Runs with rSCAN in GPAW 26.7.0 are used to find the pressure at which LiAl (Fd-3m) reaches a lattice parameter a of 6.095 Å. A deviation of up to 0.010 Å is accepted. Runs are possible only at 0, 2.5, 5 and 7.5 GPa.

A run at 0 GPa comes first. It gives 6.345 Å. So far the result is too high. Since pressure usually shortens the lattice parameters, the next run uses 2.5 GPa. The result is 6.249 Å. A linear estimate from the last two runs points to about 6.5 GPa. We run at 7.5 GPa, the closest setting available. The result is 6.100 Å. This is close enough to the target of 6.095 Å. The search is complete.

Here are the runs described above, listed in the order made.

```
pressure (GPa)  a (Å)
0               6.345
2.5             6.249
7.5             6.100
```